Among 15 crystals of space group P4/mbm, one with a density of 8.119 g/cm³ is sought, within 0.200 g/cm³. The density comes from PBE runs in VASP, one candidate after the other.

The mean atomic mass of each candidate is already known:

| candidate | mean atomic mass (u) |
|---|---|
| Sr2ZrPbO6 | 57.0 |
| La2InCu2 | 103.9 |
| TaNb2B2 | 77.7 |
| Zr2FeB2 | 52.0 |
| Nb3B2 | 60.1 |
| NaNbO3 | 32.8 |
| Sc2Au2Sn | 120.5 |
| RbAlF4 | 31.4 |
| Sr2ZrSnO6 | 48.1 |
| Zr2InNi2 | 82.9 |
| Gd2AgGe2 | 113.5 |
| Hf2AlNi2 | 100.3 |
| Sr2ZrTiO6 | 41.0 |
| Sr2HfSnO6 | 56.8 |
| Sc2Ni2Sn | 65.2 |

The choice is guided by earlier results for crystals of space group P4/mbm: where the mean atomic mass is higher, the density is mostly higher as well. For Hf2AlNi2, the first candidate, the density comes out as 10.350 g/cm³. Too high. Next comes Sc2Ni2Sn, with a lower mean atomic mass of 65.2 u. Result: 6.285 g/cm³. The last two results, joined by a straight line, reach the target at a mean atomic mass of about 81.0 u. Of those left, Zr2InNi2 (82.9 u) is closest. It gives 7.899 g/cm³. The search ends here without a match. Going by the results so far and the search rule, the wanted crystal should have a mean atomic mass between 82.9 u and 100.3 u. None of the untried candidates falls in that range. The closest result was that of Zr2InNi2, at 7.899 g/cm³.